### Identification among crystals with the cubic perovskite structure of a crystal with a given transverse speed of sound

The aim is to identify, among 9 crystals with the cubic perovskite structure, one whose transverse speed of sound equals 4.1 km/s within 0.1 km/s. Each candidate is calculated separately in CP2K 2026.2 using optB88-vdW.

The mean atomic mass of each candidate is already known and is listed below.

| candidate | mean atomic mass (u) |
|---|---|
| MgSnO3 | 38 |
| CaSnO3 | 41 |
| BaSnO3 | 61 |
| SrSnO3 | 51 |
| SrTiO3 | 37 |
| HfPbO3 | 87 |
| PbZrO3 | 69 |
| SnPbO3 | 75 |
| BaTiO3 | 47 |

Previous results for crystals with the cubic perovskite structure suggest that the transverse speed of sound is mostly lower when the mean atomic mass is higher, and the candidates are chosen accordingly. For the first candidate, SnPbO3, the calculation yields 3.0 km/s. With the value too low, CaSnO3 is chosen next for its lower mean atomic mass of 41 u. The calculation returns 4.1 km/s. With this result inside the tolerance, the crystal sought has been found after two runs.